## Finding the strain along a shortest lattice vector under uniaxial stress that gives InTeI (single layer) the film height we want

The question here is simple: which strain along a shortest lattice vector under uniaxial stress gives InTeI (single layer) a film height of 5.08 Å, to within 0.01 Å? We answer it step by step with PBE calculations in VASP. You cannot pick any setting you like, though. A run can be carried out at 0, +0.75, +1.5 and +3 % only.

We begin at +3 %, which gives 4.99 Å. Our first run sat at one end of the range of settings, and the value it gave was too low. The only way forward is towards the other end, so we try +0.75 % next and obtain 5.05 Å. A straight line through the last two runs reaches the target at about -0.38 %. The nearest setting available is 0 %, which gives 5.08 Å. The result is close enough to the target value of 5.08 Å, so no further runs are needed.